**Determination of the share of Si replaced by Ge that yields a target extinction coefficient at 193 nm in MoSi2 (P6_222)**

At which share of Si replaced by Ge does the extinction coefficient at 193 nm of MoSi2 (P6_222) attain 3.58, within a tolerance of 0.01? This question is addressed by r2SCAN (shifted to the HSE06 gap) calculations in VASP 6.6.1. The set of settings at which runs were possible comprises 0, 33.3, 50 and 83.3 % and no others.

An initial calculation at 33.3 % yields 3.63. The first value is above the target, and a single point cannot show the trend. A run at 83.3 % therefore follows, giving 3.59. This value lies within the tolerance, and the search therefore ends after two runs.